We sought the thickness of a film with (001) faces at which YP (rock salt) had a work function of 3.81 eV, within 0.02 eV, and answered the question with PBEsol in VASP. Calculations could be performed at 5.6, 11.2, 16.8 and 22.4 Å, and at these settings alone.

The value obtained in the first run, at 11.2 Å, was 4.06 eV.

As the result lay above the target and the direction was not yet known, a second run was made at 5.6 Å. This gave 3.80 eV.

This lay within the tolerance of the target, and the search ended there after two runs.